# Search for the pressure that gives ZrTiPb2O6 (P4/mmm) the wanted lattice parameter c

For ZrTiPb2O6 (P4/mmm), the pressure was sought at which the calculated lattice parameter c equals 8.01 Å within 0.01 Å. All runs used SevenNet-0 in SevenNet 0.13.0. At 0, 3, 6, 9 and 12 GPa, and at no other setting, runs could be performed.

Starting at 0 GPa, the calculation yields 8.15 Å. The value obtained so far is too high. Since pressure usually shortens the lattice parameters, the next run uses 3 GPa, which gives 8.09 Å. A linear estimate from the last two points puts the target near 7.0 GPa, so the next run is at 6 GPa, the closest available setting. It yields 8.05 Å. The linear estimate based on the last two runs is about 9.0 GPa. Running at the nearest available setting, 9 GPa, yields 8.00 Å. With this value inside the tolerance, the search is complete.